The target is a band gap of 6.02 eV, within 0.30 eV, among 8 crystals of space group C222. Each candidate is calculated in turn with HSEsol, using the unnamed code. The crystal structures had been relaxed with r2SCAN before these calculations. For every candidate the mean atomic mass is already available:

```
candidate,mean atomic mass (u)
Si2CO6,18.2
Si2GeO6,25.0
Si2SnO6,30.1
AlGa2In3Sb6,103.5
AlIn3Tl2Sb6,125.9
HfSi2O6,36.7
AlIn3Au2Sb6,124.7
Si3Sn9O16,50.3
```

For crystals of space group C222, earlier results show that the band gap is mostly smaller where the mean atomic mass is higher. This rule guides which candidate comes next. AlIn3Au2Sb6 comes first. Its band gap is 0.00 eV. With the result too low, Si2SnO6 is chosen for its lower mean atomic mass of 30.1 u. It returns 5.15 eV. Since the result falls short of the target, Si2CO6 follows, its mean atomic mass being lower at 18.2 u. The result is 7.85 eV. On a straight line through the previous two results, the target falls at a mean atomic mass of about 26.3 u. Next is Si2GeO6 (25.0 u), giving 6.59 eV. After four runs, the search ends without a match. The guiding rule and the values obtained place the mean atomic mass of the wanted crystal between 25.0 u and 30.1 u, yet no candidate left untried has a value in this interval. Closest was Si2GeO6, with 6.59 eV.